**Screening crystals of space group R3m for a target estimated Vickers hardness**

The target is an estimated Vickers hardness of 20.1 GPa within 0.7 GPa. Candidates are 11 crystals of space group R3m, calculated successively with GFN1-xTB in tblite.

Previously calculated mean nearest-neighbour distances of the candidates are given below.

```
candidate	mean nearest-neighbour distance (Å)
Ga7As5P2	2.47
Al2GaIn4P7	2.47
Si3Sn7	2.63
AlB4N5	1.58
B5As2P3	1.99
Al5As2P3	2.40
B5SbAs2P2	2.02
Al4AsP3	2.39
GaAlAs2	2.44
Ga5As2P3	2.45
AlGa4SbAs4	2.49
```

For crystals of space group R3m, earlier results link a larger mean nearest-neighbour distance mostly to a lower estimated Vickers hardness. This guides the selection.

1. First, Si3Sn7 is calculated: 3.0 GPa.
2. The result falls short of the target. Next is B5SbAs2P2, with a smaller mean nearest-neighbour distance of 2.02 Å, which yields 17.8 GPa.
3. A linear estimate places the target near a mean nearest-neighbour distance of 1.93 Å. The closest remaining candidate, B5As2P3 at 1.99 Å, yields 20.1 GPa.

This crystal meets the target of 20.1 GPa, ending the search after three runs.